## Searching crystals that contain magnesium for a chosen volume per atom

Here the goal is a volume per atom of 11.6 Å³, to within 0.8 Å³, and the candidates are 10 crystals that contain magnesium. Using WC in SIESTA 5.4.2, we calculate them one at a time.

To guide the search, the mean atomic mass of each candidate is listed below:

```
candidate                  mean atomic mass (u)
CaMg2BiP (P3m1)                           65.73
KMgZn3AsO3 (Amm2)                         42.50
MgZr (CsCl type)                          57.76
MgCdS2 (P3m1)                             50.21
Mg2ZnCd5O8 (Pm)                           50.25
Mg2HgTe2Se (I-4m2)                        97.23
Mg3ZnCd2Te6 (Cm)                          94.06
Mg2ZrO4 (spinel)                          29.12
MgAuF3 (cubic perovskite)                 55.65
MgCdSe2 (P-4m2)                           73.66
```

Earlier results for crystals that contain magnesium offer a useful guide: those with a higher mean atomic mass mostly have a larger volume per atom as well.

Our first calculation, for KMgZn3AsO3, gives 16.7 Å³.

The value lies above the target. A crystal with a lower mean atomic mass should help, so Mg2ZrO4 (29.12 u) is next, giving 11.6 Å³.

That matches the target of 11.6 Å³, so this crystal is the one the search was after.